Finding the biaxial strain in the (100) plane that gives InCuSe2 (I-42d) the density we want

Our goal here is a density of 5.71 g/cm³ for InCuSe2 (I-42d), within 0.01 g/cm³. We vary the biaxial strain in the (100) plane and calculate each setting with PBEsol in GPAW. The runs are limited to 0, +0.8, +1.6 and +2.4 %, and nothing in between.

Our first try is at 0 %, and it comes out at 5.79 g/cm³. Right now we are too high. Here the physics helps: stretching a crystal usually lowers its density. That points us to +0.8 %, which gives 5.76 g/cm³.

A straight line through our last two results says about +2.13 %. We pick +2.4 %, the setting nearest to it, and get 5.71 g/cm³. That is within the tolerance, so we stop here after three runs.

The table below lists every run from above, in the order we ran them.

| strain (%) | density (g/cm³) |
|---|---|
| 0 | 5.79 |
| 0.8 | 5.76 |
| 2.4 | 5.71 |